**Picking a crystal by minimum direct gap among crystals that contain silicon**

Here's a search through 8 crystals that contain silicon for a minimum direct gap of 2.1 eV (tolerance 0.1 eV). Each minimum direct gap is an r2SCAN calculation in the unnamed plane-wave code, done one candidate at a time. The crystal structures were relaxed beforehand with a different method, PBE.

The table lists the mean atomic mass of each candidate, which was known beforehand:

| candidate | mean atomic mass (u) |
|---|---|
| Si6GeC7 (R3m) | 23.23 |
| Zr2TiSiO8 (Cmmm) | 32.20 |
| Zr2HfSiO8 (Amm2) | 43.08 |
| ZnAl6SiN8 (Pm) | 22.96 |
| ZrSiC2 (P3m1) | 35.83 |
| Si3GeO8 (Pmm2) | 23.74 |
| Si3Ge3N8 (Cc) | 29.59 |
| HfSiGeSnO8 (Cm) | 43.83 |

What helps here is that, in earlier results for crystals that contain silicon, a higher mean atomic mass has mostly come with a smaller minimum direct gap. So the mean atomic mass can guide which one to check.

Starting with Si6GeC7, the calculated minimum direct gap is 3.5 eV. That's too high, so next is a crystal with a higher mean atomic mass: ZrSiC2, at 35.83 u. It gives 1.4 eV. From the last two results, a linear estimate gives a mean atomic mass of about 31.63 u. Of the remaining crystals, Zr2TiSiO8 is nearest with 32.20 u. Its result is 2.0 eV. This crystal fits 2.1 eV, which means the search is over after three runs.